This section finds the biaxial strain in the (110) plane that gives C (diamond) a mean nearest-neighbour distance of 1.544 Å. The tolerance is 0.001 Å. PBEsol+D3(BJ) calculations in VASP are used. Calculations can be done at 0, +1, +2 and +3 % only.

The search begins at +1 %, which gives 1.539 Å. The value so far is too low. Since stretching a crystal usually moves its atoms apart, the next setting is +3 %. It gives 1.548 Å. A linear estimate from the last two runs puts the target near +2.1 %. We run at +2 %, the closest setting, and get 1.544 Å. That is close enough to 1.544 Å. No further runs are needed.